## A search for a set lattice parameter a across crystals with the zinc-blende structure

We calculate the lattice parameter a of 9 crystals with the zinc-blende structure one by one with LAK in VASP 6.6.1 until one lands within 0.05 Å of 5.09 Å. The following table gives the mean atomic mass of every candidate.

```
candidate  mean atomic mass (u)
GeTe                        100
InN                          64
ZnTe                         96
HfC                          95
AlSb                         74
GeSn                         96
PdSb                        114
BP                           21
BeTe                         68
```

Among crystals with the zinc-blende structure, those with a higher mean atomic mass mostly have a larger lattice parameter a, according to earlier results. We use this to choose the next candidate.

The first candidate is GeSn, with a lattice parameter a of 6.26 Å. The result exceeds the target. We move to a lower mean atomic mass and take BeTe (68 u), which yields 5.72 Å. Too high. The next choice is InN, with a lower mean atomic mass of 64 u, and it returns 5.06 Å. That result matches the target within the tolerance, and this crystal is the one the search looks for.